Among 12 crystals of space group Cm that contain phosphorus, a crystal with a minimum direct gap of 1.764 eV (tolerance 0.070 eV) was sought. Each candidate was calculated in turn with GLLB-SC in GPAW. The structures were not relaxed in these runs. They had been relaxed earlier with PBEsol. For all candidates, the mean atomic mass was available beforehand, as listed below.

| candidate | mean atomic mass (u) |
|---|---|
| Al2In2As3P | 67 |
| AlGaInP3 | 51 |
| Ga5AsP4 | 55 |
| GaIn3As2P2 | 78 |
| Al2GaIn3As3P3 | 65 |
| AlGaIn2P4 | 56 |
| Ga3InAsP3 | 61 |
| Ga3InP4 | 56 |
| GaIn4AsP4 | 73 |
| GaAlP2 | 40 |
| Al4As3P | 45 |
| Al3In5AsP7 | 59 |

For crystals of space group Cm that contain phosphorus, earlier results indicated that the minimum direct gap was mostly smaller where the mean atomic mass was higher. The search made use of this.

A first calculation for Al3In5AsP7 returned 2.327 eV. With the result too high, the search moved to a higher mean atomic mass: Al2In2As3P (67 u), which gave 1.789 eV. The requirement was met, and no further crystals were examined.